For GaIn2N3 (P-3m1), the biaxial strain in the (0001) plane is adjusted until the calculated mean nearest-neighbour distance lies within 0.0030 Å of 2.2699 Å. All runs use PET-OMat-S+D3(BJ) in UPET 0.3.1. Calculations are available only at the following settings: -2, -1, 0, +1 and +2 %.

Run 1: at 0 %, result 2.2456 Å. The setting +2 % is chosen next, since the value so far is too low and stretching a crystal usually moves its atoms apart. The calculation at +2 % gives 2.2706 Å. With this result the target of 2.2699 Å is reached within the tolerance, and the search stops. Exact 2.2699 Å: about +1.94 %, by interpolation between runs.